Among 11 films with (001) faces, a crystal is sought whose minimum direct gap is 3.90 eV, to within 0.10 eV. For this purpose the minimum direct gap is calculated candidate by candidate with HSE06 using the unnamed code. The mean nearest-neighbour distance of each candidate is known from earlier calculations and is listed in the table below.

```
candidate	crystal structure	film	mean nearest-neighbour distance (Å)
SiO2(001)	rutile	9.4 Å	1.708
BaMoO4(001)	I4_1/a	6.3 Å	1.914
Ag2SeO4(001)	Fddd	15.7 Å	1.851
Sr2NF(001)	Fd-3m	13.2 Å	2.558
LaAs2(001)	P2_1/c	10.2 Å	2.668
Ag2SO3(001)	P2_1/c	9.4 Å	1.763
ZnMoO4(001)	P2/c	4.9 Å	1.777
Ba2SrS3(001)	Immm	13.2 Å	3.033
AlSiP3(001)	Pnma	12.1 Å	2.239
Li2O(001)	Pnma	8.7 Å	1.877
GeN2(001)	Pa-3	4.7 Å	1.605
```

Earlier results for films with (001) faces show that those with a larger mean nearest-neighbour distance mostly have a smaller minimum direct gap. This is used to guide the choice of candidates.

For the first candidate, SiO2(001), the calculation gives 4.52 eV. This result is too high, so a crystal with a larger mean nearest-neighbour distance is taken next: Li2O(001), with a mean nearest-neighbour distance of 1.877 Å. It gives 3.83 eV. This crystal meets the target of 3.90 eV within the tolerance and is thus the one that was sought. The search required two runs.